# A target band gap among crystals of four elements

Which of 10 crystals of four elements has a band gap of 4.218 eV, within 0.100 eV? To find out, we calculate the band gap with HSE06@PBE in GPAW, one candidate at a time. Before these calculations, the structures had been relaxed with another method, rVV10. The table below gives the known mean atomic mass of each candidate.

| candidate | mean atomic mass (u) |
|---|---|
| Ge3SnTe2Se2 (Pm) | 93.72 |
| HfPtPbO4 (I4mm) | 92.11 |
| AgBP2S6 (C2) | 37.30 |
| Pt4SeS3O4 (P3m1) | 84.96 |
| ZnPbTeSe (R3m) | 119.79 |
| GeBiSb3S7 (P3m1) | 72.61 |
| Ge4NClF4 (Cm) | 41.60 |
| Pt2Sn2Se5S3 (Pm) | 93.22 |
| InGeBi3Te7 (P3m1) | 142.30 |
| AlGa2B2N5 (Imm2) | 25.81 |

For crystals of four elements, earlier results show that the mean atomic mass and the band gap mostly move in opposite directions, so that a higher mean atomic mass goes with a smaller band gap. We used this trend to pick the next candidate.

The calculation for AgBP2S6, the first candidate, gives 2.066 eV. We need to bring the value up, so the next crystal should have a lower mean atomic mass. We pick AlGa2B2N5 (25.81 u) and get 4.183 eV. This is the crystal we were looking for, so the search ends here after two runs.